Finding the biaxial strain in the (001) plane at which BAs (zinc blende) reaches a target band gap

We look for the biaxial strain in the (001) plane that brings the band gap of BAs (zinc blende) to 0.87 eV (tolerance 0.02 eV), using PBEsol in GPAW 26.7.0. Runs are possible only at -2.4, -1.6, -0.8 and 0 %.

The first run, at 0 %, gives 1.08 eV.

The first run uses the setting at one end of the range and gives a value that is too high. Only settings on one side remain, so -1.6 % comes next. It gives 0.87 eV.

This lies within the tolerance, so the search ends after two runs.